Tuning the energy above the undeformed crystal of CdTe (zinc blende) by varying the isotropic strain

The task is to find the isotropic strain at which CdTe (zinc blende) has an energy above the undeformed crystal of 31 meV/atom, within 2 meV/atom. The calculations are carried out with r2SCAN in the unnamed plane-wave code. The set of available settings is limited to +0.5, +1, +1.5, +2, +2.5 and +3 %.

We start at +2 %, which gives 15 meV/atom. At this stage the value is too low. We know that the energy rises as the crystal is deformed further, so we move to +3 % and obtain 32 meV/atom. The target of 31 meV/atom is met within the tolerance, and the search ends here.